# Screening crystals of space group R-3m that contain chlorine for minimum direct gap

This entry seeks, among 15 crystals of space group R-3m that contain chlorine, one with a minimum direct gap of 1.5 eV, within 0.1 eV. The minimum direct gap is calculated for one candidate at a time with PBE in VASP. The table lists the formation energy for each candidate, known from earlier calculations.

```
candidate,formation energy (eV/atom)
Na2ICl,-1.5711
NaTlCl2,-1.4172
Na2HCl,-0.9715
BaPbCl2F2,-2.2967
LiCuCl2,-1.0233
CsK3Cl4,-1.9759
RbLaCl4,-2.2987
LiAgCl2,-1.1232
Cs2BrCl,-1.9357
PtPbCl6,-0.7486
BaCaCl2F2,-2.9294
CsLaCl4,-2.3066
GePbCl4,-0.9055
Ag2ICl,-0.3469
Cs4TaBiCl12,-1.6515
```

In earlier results for crystals of space group R-3m that contain chlorine, crystals whose formation energy is higher mostly had a smaller minimum direct gap. The search follows this rule within the family.

The search opens with Cs2BrCl, whose minimum direct gap comes out as 4.4 eV. With the result too high, PtPbCl6 is chosen for its higher formation energy of -0.7486 eV/atom. It returns 1.6 eV. That value meets the target of 1.5 eV, so this crystal is the one looked for.